We search 13 crystals of space group P4/mmm for a formation energy of -3.24 eV/atom, within 0.10 eV/atom, with one PW91 calculation in SIESTA 5.4.2 per candidate.

Previously calculated mean nearest-neighbour distances of the candidates are given in the table below.

```json
[
  {"candidate": "KScNb2O6", "mean nearest-neighbour distance (Å)": 2.149},
  {"candidate": "Cu2PtW", "mean nearest-neighbour distance (Å)": 2.663},
  {"candidate": "Al2NiRu", "mean nearest-neighbour distance (Å)": 2.560},
  {"candidate": "NaScNb2O6", "mean nearest-neighbour distance (Å)": 2.144},
  {"candidate": "SrCaPb2O6", "mean nearest-neighbour distance (Å)": 2.329},
  {"candidate": "CdSnS2", "mean nearest-neighbour distance (Å)": 2.830},
  {"candidate": "TiAl2Rh", "mean nearest-neighbour distance (Å)": 2.773},
  {"candidate": "SrCaHf2O6", "mean nearest-neighbour distance (Å)": 2.232},
  {"candidate": "LiScNb2O6", "mean nearest-neighbour distance (Å)": 2.141},
  {"candidate": "Al2NiCu", "mean nearest-neighbour distance (Å)": 2.528},
  {"candidate": "Sr2ZrHfO6", "mean nearest-neighbour distance (Å)": 2.249},
  {"candidate": "Ba2SnPbO6", "mean nearest-neighbour distance (Å)": 2.295},
  {"candidate": "Ba2YTi3O8", "mean nearest-neighbour distance (Å)": 2.138}
]
```

The choice uses the trend found earlier for crystals of space group P4/mmm: a larger mean nearest-neighbour distance mostly comes with a higher formation energy.

1. The first candidate, NaScNb2O6, gives -2.63 eV/atom.
2. The value exceeds the target, so Ba2YTi3O8, with a smaller mean nearest-neighbour distance of 2.138 Å, comes next and gives -3.19 eV/atom.

This is the crystal sought, and the search ends.